The task is to find the biaxial strain in the (001) plane at which BaTiO3 (cubic perovskite) has a mean nearest-neighbour distance of 2.1914 Å, to within 0.0010 Å. Calculations with PBE, performed in CP2K, provide the answer. Only the settings -1.2, 0, +1.2 and +2.4 % can be used in the calculations.

Starting at +2.4 %, the value comes out as 2.1964 Å.

Because the current value is too high and stretching a crystal usually moves its atoms apart, the setting is moved accordingly. The run at 0 % gives 2.1876 Å.

A linear estimate from the last two runs places the target near +1.0 %. We therefore run at +1.2 %, the closest setting available, and obtain 2.1916 Å.

The result falls within the tolerance, and the search stops after three runs.